It was to be found at which biaxial strain in the (0001) plane the band gap of GaInP2 (P3m1) comes to 1.116 eV, within 0.020 eV. For this, calculations were run with G0W0@LDA in ABINIT. Structural relaxation had been carried out beforehand with PBE. Runs can only be carried out at the following settings: -1.6, -0.8, 0, +0.8 and +1.6 %.

The first run, at 0 %, gave 1.041 eV. Too low a value was obtained, and one run does not show which way to go. A second run at −1.6 % gave 1.176 eV.

A straight line through the last two results gives about −0.89 % for the target. The nearest available setting is −0.8 %, which gave 1.115 eV. The tolerance is met by this value, so the search was concluded.

The table below gives every run mentioned above, in the sequence in which it was carried out.

```
strain (%)  band gap (eV)
0                   1.041
−1.6                1.176
−0.8                1.115
```